Tuning the mean nearest-neighbour distance of W2Se3S (Pmn2_1) through the biaxial strain in the (001) plane

To find the biaxial strain in the (001) plane at which W2Se3S (Pmn2_1) attains a mean nearest-neighbour distance of 2.4573 Å, within 0.0008 Å, we performed a series of GFN1-xTB calculations with tblite. Since runs are possible only at -2.25, -1.5, -0.75 and 0 %, the answer is restricted to these values.

The first calculation, at 0 %, gives 2.4685 Å. It is known that stretching a crystal usually moves its atoms apart. As the current result was too high, this pointed to -0.75 % as the next setting, and the run there gave 2.4640 Å. Although the change went the right way, it was too small, and the next calculation was therefore made further on, at -2.25 %. It yields 2.4557 Å. Since the target falls between the values obtained at -2.25 % and -0.75 %, we chose -1.5 %, which lies between them, and obtained 2.4597 Å. The search ended without a suitable setting. The results for the neighbouring settings -2.25 % and -1.5 % bracket the target of 2.4573 Å, but neither lies within the tolerance. The closer of the two is -2.25 %, at 2.4557 Å, and linear interpolation between them places the target at about -1.95 %.